We want the share of Si replaced by Sn that brings the volume per atom of SiO2 (P6_322) to 21.7 Å³, with a tolerance of 0.4 Å³. To find it, we run calculations with r2SCAN-L in VASP 6.6.1 at several settings. The available settings are limited to 0, 25, 50, 75 and 100 %.

At 50 %, the first calculation gives 18.9 Å³. Since the result is too low and one point says nothing about the trend, we also try 75 %. This gives 21.4 Å³. The result falls within the tolerance, so the search is finished after two runs.